For AlWMo (Imm2), the question is which pressure yields a lattice parameter a of 2.63 Å within 0.01 Å. Calculations with PBE, carried out in CP2K, provide the answer. No settings other than 0, 4, 8 and 16 GPa were considered in the runs.

At 0 GPa, the initial run returns 2.69 Å.

The current value is too high, and the physics offers a clear guide here: pressure usually shortens the lattice parameters. Following this, the search turns to 4 GPa, where the value is 2.68 Å.

That moved toward the target without reaching it. Continuing in the same direction to 8 GPa gives 2.66 Å.

A linear estimate from the last two results places the target near 14.0 GPa. We therefore run at 16 GPa, the closest available setting, and obtain 2.64 Å.

With the result now inside the tolerance, the search ends. It required four runs in all.

The following table summarizes each of the runs described above, in order of execution.

```
pressure (GPa)  a (Å)
0                2.69
4                2.68
8                2.66
16               2.64
```